I search for the biaxial strain in the (0001) plane at which the band gap of Na2TaNbO6 (R3) comes to 2.96 eV, accepting a deviation of 0.01 eV. Each run is an r2SCAN calculation in VASP 6.6.1. I took the crystal structures from earlier relaxations with PBEsol. I can only carry out calculations at -1, 0, +1 and +2 % and at no other setting.

Starting at -1 %, I get 3.15 eV. Starting from the extreme setting gave a value that is too high, so I move inward to +1 %. The result is 3.00 eV.

I draw a straight line through the last two results. It meets the target near +1.5 %, so I run at +2 %, the closest setting, and get 2.93 eV. Since +1 % and +2 % are adjacent settings whose results straddle the target of 2.96 eV, and both fall outside the tolerance, no setting succeeds. I report +2 % as the closest, with 2.93 eV, and an interpolated estimate of about +1.6 %.